For Sc2AlN3 (I4/mmm) I looked for the strain along [110] under uniaxial stress that gives a mean nearest-neighbour distance of 2.089 Å, accepting a deviation of up to 0.001 Å. The calculations were done with PBE in the unnamed code. The settings open to me are 0, +1, +2 and +3 %. Nothing in between can be run.

My first setting was 0 %, which gives 2.101 Å. The first run was at the end of the setting range, and its value was too high. With only one direction left, I moved to +1 %, which gave 2.095 Å. A linear estimate from the last two points puts the target near +2.0 %. I ran the closest setting, +2 %, and got 2.089 Å. With 2.089 Å at +2 %, the target of 2.089 Å is met.